Target minimum direct gap search in crystals of four elements

Among 11 crystals of four elements, we look for a minimum direct gap of 2.93 eV, to within 0.10 eV, running LAK in VASP for one candidate after another. Before the calculations, each structure was relaxed with LDA.

Already known for every candidate is its mean atomic mass, given here.

```
candidate   structure  mean atomic mass (u)
Ba2ZrPbO6      P4/mmm                    67
TaNbB2O8        I-4m2                    35
Al2InSb2As      I-4m2                    81
Ti2SnPb3O9       Cmmm                    65
LuScAl2O6       I-42m                    37
Bi3SbTe5Se         Cm                   147
SrSc2TiO6          R3                    32
SiGeSn2O8        Cmm2                    39
ScAlInN3         C2/m                    38
AlGa2InSb4         Cm                    96
SrCaZr2O6      P4/mmm                    41
```

The choice is guided by earlier results for crystals of four elements: where the mean atomic mass is higher, the minimum direct gap is mostly smaller.

Starting with SrCaZr2O6 gives 4.22 eV.

Since the result exceeds the target, Al2InSb2As follows, with a higher mean atomic mass of 81 u, and yields 1.12 eV.

From the last two results, a straight line points to a mean atomic mass near 58 u. Running Ti2SnPb3O9, at 65 u, gives 2.99 eV.

With a result matching 2.93 eV, this crystal is the one looked for. It took three runs.